This section describes a search for the biaxial strain in the (0001) plane at which the calculated density of Zr5Hf2N7 (R-3m) equals 9.03 g/cm³ within 0.01 g/cm³. All runs used SevenNet-0 as implemented in SevenNet 0.13.0. Runs are available at -2.25, -1.5, -0.75 and 0 % and at no other settings.

A calculation at 0 % gives a value of 8.91 g/cm³.

Because stretching a crystal usually lowers its density, a result that is too low points towards −1.5 %. The calculation at that setting gives 9.03 g/cm³.

This meets the target within the tolerance, and the search is therefore complete.